The lattice parameter a of NaZnCO3F (P-6m2) should come to 4.7648 Å, within 0.0040 Å. Runs with LDA in GPAW search for the pressure that gives it. Runs are possible only at 0, 2, 4 and 6 GPa.

The search starts at 6 GPa, which gives 4.7096 Å. Pressure usually shortens the lattice parameters. With the current value too low, the next setting is 4 GPa, which yields 4.7355 Å. A straight line through the two latest runs hits the target at about 1.7 GPa. At 2 GPa, the nearest available setting, the result is 4.7639 Å. The result is within tolerance, which ends the search after three runs.

The table lists every run from this page in the order it was made.

```
pressure (GPa),a (Å)
6,4.7096
4,4.7355
2,4.7639
```